Among 14 crystals of space group I-4m2, we want one whose maximum zone-centre phonon frequency without LO shift comes to 274.64 cm⁻¹, within 10.00 cm⁻¹. Calculations run one candidate at a time with Stillinger-Weber in LAMMPS.

Below is the bulk modulus of each candidate, as found in earlier calculations.

```
candidate   bulk modulus (GPa)
Cd5TeSe2S2                  53
Zn7Se2S5                    82
Cd2HgTe3                    43
CdHg4Te5                    42
Hg3Se2S                     57
Zn3Hg2Te5                   48
Cd3SeS2                     58
Hg5Te3Se2                   46
Zn3Se2S                     76
Cd4HgSe5                    53
Hg5TeSe2S2                  54
Zn3Te2Se                    67
Zn5TeS4                     88
Zn3TeSe2                    74
```

Past results for crystals of space group I-4m2 point the way: a higher bulk modulus has mostly come with a higher maximum zone-centre phonon frequency without LO shift, and the choice follows from that.

1. The search begins with Zn3TeSe2. Its maximum zone-centre phonon frequency without LO shift is 323.61 cm⁻¹.
2. The value lies above the target, and Zn3Te2Se, whose bulk modulus of 67 GPa is lower, is tried next. The result is 307.76 cm⁻¹.
3. The result is too high, so the next bulk modulus should be lower. Cd3SeS2 has 58 GPa. It gives 375.65 cm⁻¹.
4. With Cd3SeS2, the result went the wrong way despite the rule of thumb. The bulk modulus is not the whole story, but we continue. Being too high, this points towards a lower bulk modulus. The candidate CdHg4Te5, with a bulk modulus of 42 GPa, gives 192.66 cm⁻¹.
5. The linear estimate from the last two results is a bulk modulus of about 49 GPa. We take Zn3Hg2Te5, at 48 GPa the nearest one left, and get 272.51 cm⁻¹.

This is the crystal we were looking for, so the search stops here.